A crystal with a set maximum zone-centre phonon frequency without LO shift among crystals of space group I4/mmm

The task is to find a crystal with a maximum zone-centre phonon frequency without LO shift of 234 cm⁻¹, within 40 cm⁻¹, among 11 crystals of space group I4/mmm. Calculations run one by one with PBEsol in VASP. For each candidate, the volume per atom is already known from earlier calculations. The values are:

```
candidate  volume per atom (Å³)
Al2Mo                      15.1
LaYSi                      26.8
Y2Al3N5                    11.2
K2CdCl4                    29.5
LuNi2B2C                   10.3
BaFe2As2                   19.0
Y2In3N5                    13.3
In2TeO2                    17.4
RbN2                       20.9
Ti4CN2                     10.8
Zr4P4C                     23.6
```

For crystals of space group I4/mmm, earlier results link volume per atom and maximum zone-centre phonon frequency without LO shift. A larger volume per atom mostly means a lower maximum zone-centre phonon frequency without LO shift. The next candidate is chosen on that basis. Starting candidate: RbN2, with 1965 cm⁻¹. The value is too high, so the search moves to a larger volume per atom. LaYSi has 26.8 Å³, and its result is 257 cm⁻¹. This is the crystal the search was for. The search ends.